Which of the 10 films with (11-20) faces has a surface energy of 0.780 J/m²? A result within 0.080 J/m² is accepted, and the surface energy is obtained for each candidate separately from PBEsol calculations in the unnamed code.

The following values of the mean nearest-neighbour distance are available from earlier calculations.

```
candidate          crystal structure    film  mean nearest-neighbour distance (Å)
Al4GaSbAs4(11-20)                R3m   8.2 Å                               2.4572
CsCrS2(11-20)                   R-3m   3.7 Å                               2.5788
La2CoCuO6(11-20)                 R-3   5.5 Å                               1.9347
Ga5As3P2(11-20)                  R3m   7.9 Å                               2.3821
MoN(11-20)                   WC type  10.0 Å                               2.1172
CdHg4S5(11-20)                   R3m   8.3 Å                               2.4702
CrTe(11-20)                NiAs type   8.1 Å                               2.6932
Fe2Si(11-20)                   P-3m1   3.9 Å                               2.3910
BaNiO3(11-20)                 P6_3mc  11.2 Å                               2.0153
Hf3N2(11-20)                    R-3m  11.2 Å                               2.1689
```

For films with (11-20) faces, earlier results indicate that the surface energy is mostly lower where the mean nearest-neighbour distance is larger. This trend is used in choosing the next candidate.

A first calculation is made for CsCrS2(11-20), giving 0.229 J/m². The value lies below the target. A candidate with a smaller mean nearest-neighbour distance is therefore needed, and Al4GaSbAs4(11-20), with 2.4572 Å, is calculated, giving 0.702 J/m². This result is within the tolerance of the target, so the search among the crystals is complete.